This entry searches 9 crystals of space group R3m that contain sulfur for a density of 5.80 g/cm³ within 0.20 g/cm³. Each candidate is calculated in turn with PBEsol in VASP 6.6.1.

The candidates and their mean atomic masses, known in advance:

| candidate | mean atomic mass (u) |
|---|---|
| Cd7Se3S4 | 82.29 |
| KBS2 | 28.51 |
| LiBS2 | 20.47 |
| Mg3CdSeS3 | 45.06 |
| NaBS2 | 24.48 |
| HgPbS2 | 117.98 |
| CuBiS2 | 84.16 |
| Sn4TeSeS6 | 72.81 |
| ZnGaPS | 49.53 |

Earlier results for crystals of space group R3m that contain sulfur show that those with a higher mean atomic mass mostly have a higher density. This trend guides the choice of candidates, and it applies only to crystals of space group R3m that contain sulfur. The search begins with CuBiS2, whose density comes out at 6.22 g/cm³. Above target, so a lower mean atomic mass is needed. Sn4TeSeS6, at 72.81 u, gives 4.89 g/cm³. A straight line through the last two results puts the target at a mean atomic mass of about 80.58 u. Cd7Se3S4 comes nearest among those left (82.29 u) and gives 5.21 g/cm³. The search did not find the wanted crystal. Its mean atomic mass should fall between 82.29 u and 84.16 u, going by the rule followed and the results from three runs. No candidate left untried lies in that interval. The closest result was for CuBiS2, with 6.22 g/cm³.